Adjusting strain along [100] under uniaxial stress to reach a target mean nearest-neighbour distance in Al3Ga2InN6 (Cm)

Target for this search: a mean nearest-neighbour distance of 1.9277 Å for Al3Ga2InN6 (Cm), within 0.0007 Å, set by choosing the strain along [100] under uniaxial stress. The runs are done with PBEsol in Quantum ESPRESSO 7.5. At present, the calculations can be carried out at -1.5, 0, +1.5 and +3 % only.

The first run, at +1.5 %, gives 1.9241 Å. So far the result is too low. It is known that stretching a crystal usually moves its atoms apart. Following this, the search moves to +3 % and obtains 1.9279 Å. Here the result falls within the tolerance around the target 1.9277 Å, and the search ends.